The question addressed here is at which biaxial strain in the (010) plane the in-plane stress of ZnCdSeS (Cm) reaches −2.092 GPa, within 0.400 GPa, and calculations with LAMMPS at the Stillinger-Weber level are used to answer it. Calculations are available only at -3, -1.5, +1.5 and +3 %, so the answer has to be drawn from these settings.

The search begins at −3 %, where the result is −4.096 GPa. The result so far was too low, and since more stretching needs more tensile stress, the next run used −1.5 %, which gave −2.005 GPa. This lies within the tolerance, and the search ended there.